The aim is to find the pressure at which PbAs2S4 (Pnma) has a lattice parameter c of 17.91 Å, to within 0.05 Å. I use PET-OMat-S in UPET 0.3.1. Available settings: 0, 2, 4 and 8 GPa. Calculations at other settings are not possible.

The first run, at 0 GPa, gives 18.58 Å. So far the result is too high. Because pressure usually shortens the lattice parameters, the next run used 4 GPa. It gives 17.92 Å. The value is close enough to 17.91 Å, so I end the search after two runs.